The elastic constant C11 of 10 crystals that contain magnesium is calculated one candidate at a time, with MACE-MPA-0 in MACE, until one reaches 125 GPa within 7 GPa. The volume per atom of each candidate, known from earlier calculations, is listed below.

| candidate | structure | volume per atom (Å³) |
|---|---|---|
| CaMgHf2P4 | P4/mmm | 19.2 |
| MgNi2Ge | Heusler | 13.0 |
| Mg2ZnCdSe4 | I-42m | 27.0 |
| Mg5ZnO6 | P4/mmm | 9.7 |
| Sr2MgReO6 | Fm-3m | 12.8 |
| MgCu2Sn | P6_3/mmc | 16.8 |
| MgGeS3 | R-3 | 19.4 |
| MgZnAl4S8 | F-43m | 18.7 |
| MgHf2ZnO6 | R3 | 11.9 |
| LaMg2Ge2 | P-3m1 | 25.4 |

Among crystals that contain magnesium, those with a larger volume per atom have mostly had a lower elastic constant C11 in earlier results, and the search uses this.

Starting with Sr2MgReO6 gives an elastic constant C11 of 214 GPa.

This is too high, so the next candidate has a larger volume per atom: CaMgHf2P4, with 19.2 Å³. It gives 218 GPa.

CaMgHf2P4 gives a result further from the target, contrary to the rule of thumb. So more than volume per atom matters. Since the result is too high, the next candidate has a larger volume per atom. It is LaMg2Ge2, whose volume per atom is 25.4 Å³. The calculation gives 87 GPa.

The value lies below the target, so MgGeS3 is chosen for its smaller volume per atom, 19.4 Å³. It yields 120 GPa.

This meets the target within the tolerance, so the search ends here with this crystal.